Screening crystals that contain sulfur for a target effective hole mass

The question addressed here is which of 13 crystals that contain sulfur has an effective hole mass of 0.36 mₑ, within 0.02 mₑ. The effective hole mass is calculated with r2SCAN in VASP, one candidate at a time.

The band gap of each candidate is known from earlier calculations and is listed below.

| candidate | structure | band gap (eV) |
|---|---|---|
| Al2Se2S | Cm | 1.80 |
| YInS2 | R3m | 1.25 |
| NaYbS2 | R-3m | 2.76 |
| Mg3CdSe2S2 | Pm | 2.60 |
| MgCdSeS | Pmm2 | 2.16 |
| Cd2Pb6Se5S3 | Pm | 0.88 |
| Zn6TeSe3S2 | P3m1 | 0.82 |
| Bi2SeSI2 | Pmc2_1 | 1.91 |
| Cd4TeSeS2 | P1 | 0.95 |
| Zr2As2S | P-3m1 | 0.71 |
| TaCu3Se3S | R3m | 1.82 |
| MgZnCd2S4 | Cm | 2.16 |
| Mg4Te2SeS | P3m1 | 2.32 |

Earlier results for crystals that contain sulfur show that those with a larger band gap mostly have a larger effective hole mass. This guides the choice of candidates.

Starting with Cd2Pb6Se5S3, the calculation gives an effective hole mass of 0.30 mₑ. As the value falls short of the target, the next candidate is chosen with a larger band gap. This is Cd4TeSeS2 (0.95 eV), which yields 0.29 mₑ. For Cd4TeSeS2, the result deviates further from the target, which the rule of thumb does not predict. Factors other than the band gap evidently contribute, and the search continues. Since the value is too low, a candidate with a larger band gap follows, namely YInS2 with 1.25 eV. The calculation gives 0.35 mₑ. This identifies the crystal sought, after three runs.